We want the mean nearest-neighbour distance of Sc2Ge3Te3Se3 (C2/m) to be 2.7719 Å, within 0.0008 Å, and vary the pressure to get there. The calculations use MACE-MPA-0 in MACE 0.3.16. The available settings are 0, 0.5, 1 and 1.5 GPa. Runs at other values are not possible.

A first calculation at 1 GPa gives 2.7669 Å.

So far the result is too low. From physics we know that pressure usually brings the atoms closer together. Following that, the next run is at 0.5 GPa, which gives 2.7724 Å. The result falls within the tolerance. No further runs are needed.